### The ionisation energy as a criterion for choosing among films that contain silicon

Among 13 films that contain silicon, one with an ionisation energy of 8.42 eV, within 0.20 eV, is wanted. Calculations with PBEsol in VASP treat one candidate at a time.

For each candidate, the mean nearest-neighbour distance is already known from previous calculations. The table below shows these values.

```
candidate	crystal structure	film	mean nearest-neighbour distance (Å)
MgSiN2(11-20)	P3m1	6.2 Å	1.76
Mg2SiSnN4(100)	I-4	4.7 Å	1.90
TiSiC2(10-10)	P6_3mc	5.6 Å	1.89
ZrSiSO3(110)	–	9 Å, S at the surface	1.80
Mg6SiSn2(001)	Immm	21.0 Å	2.79
ZrSiO4(100)	I4_1/amd	9.9 Å	1.72
Zn2SiO4(110)	I-42d	5.0 Å	1.70
TiSiO4(100)	Cmmm	12.5 Å	1.78
In2Si2O7(110)	C2/m	5.2 Å	1.73
CdSiN2(11-20)	R3m	4.7 Å	1.81
SiGeO4(110)	I4_1md	6.5 Å	1.77
SiO2(100)	Pna2_1	5.1 Å	1.62
MgSiAs2(110)	I-42d	4.2 Å	2.35
```

Among films that contain silicon, a larger mean nearest-neighbour distance has in earlier results mostly gone together with a lower ionisation energy. The search draws on this tendency.

The first candidate is Mg2SiSnN4(100). Its ionisation energy comes out as 4.44 eV. Since the value is too low, the next candidate should have a smaller mean nearest-neighbour distance. For Zn2SiO4(110) (1.70 Å), the result is 7.65 eV. The straight line through the previous two results points to a mean nearest-neighbour distance of about 1.65 Å. The nearest candidate left is SiO2(100), whose mean nearest-neighbour distance is 1.62 Å. The result is 8.42 eV. This meets the target of 8.42 eV within the tolerance. The crystal sought has been found after three runs.